**The maximum zone-centre phonon frequency without LO shift of crystals of space group Fm-3m: selecting a candidate with a desired value**

The aim here is to identify, among 10 crystals of space group Fm-3m, a crystal whose maximum zone-centre phonon frequency without LO shift equals 564 cm⁻¹ within 20 cm⁻¹. Candidates are calculated one after another with PBEsol in VASP 6.6.1.

Earlier calculations provide the volume per atom for every candidate, as given in the following table.

| candidate | volume per atom (Å³) |
|---|---|
| Sr2TiGeO6 | 11.40 |
| Sr2ZrHfO6 | 13.93 |
| Sr2NbAlO6 | 11.72 |
| K2SnF6 | 16.88 |
| Rb2NaRhF6 | 15.17 |
| K2AgSbCl6 | 28.71 |
| Ba2BiAsO6 | 14.37 |
| Rb2SnCl6 | 28.58 |
| Ba2TaRuO6 | 13.15 |
| K2TaBiO6 | 13.56 |

Previous results for crystals of space group Fm-3m indicate that the maximum zone-centre phonon frequency without LO shift is mostly lower where the volume per atom is larger. This relation informs the selection. Sr2ZrHfO6 is calculated first and gives 863 cm⁻¹. This result is too high, so a crystal with a larger volume per atom is taken next: K2SnF6, with a volume per atom of 16.88 Å³. It gives 552 cm⁻¹. The result matches the target of 564 cm⁻¹, so this crystal is the one sought.